**Picking out one of the crystals that contain magnesium by its elastic constant C44**

Here we have 10 crystals that contain magnesium, and we want the one whose elastic constant C44 is 53.4 GPa, within 2.0 GPa. We'll compute elastic constant C44 candidate by candidate with PBE in VASP.

Earlier calculations give us the volume per atom for each candidate, listed here:

```json
[
  {"candidate": "Mg3Se2S (P3m1)", "volume per atom (Å³)": 25.6},
  {"candidate": "Mg3Te2Se (P6_3mc)", "volume per atom (Å³)": 31.8},
  {"candidate": "MgCuSn (half-Heusler)", "volume per atom (Å³)": 20.3},
  {"candidate": "Mg2In2O5 (P6_3/mmc)", "volume per atom (Å³)": 13.4},
  {"candidate": "MgCd4TeS4 (I-4m2)", "volume per atom (Å³)": 27.2},
  {"candidate": "MgCdTe2 (R3m)", "volume per atom (Å³)": 35.4},
  {"candidate": "Mg2GeO4 (P-3m1)", "volume per atom (Å³)": 11.4},
  {"candidate": "MgZn2N2 (P-3m1)", "volume per atom (Å³)": 11.3},
  {"candidate": "Mg2CdSbCl3 (P4/mmm)", "volume per atom (Å³)": 25.4},
  {"candidate": "MgGeN2 (R3m)", "volume per atom (Å³)": 12.3}
]
```

Looking at earlier results for crystals that contain magnesium, we see that a larger volume per atom usually comes with a lower elastic constant C44. That tells us where to look.

First up is MgCdTe2: 11.2 GPa.

This is too low. A crystal with a smaller volume per atom is next. This is MgCuSn, with a volume per atom of 20.3 Å³. It gives 36.3 GPa.

Since the result is below the target, we pick MgGeN2 with its smaller volume per atom of 12.3 Å³. That gives 53.2 GPa.

So this is the crystal we were looking for.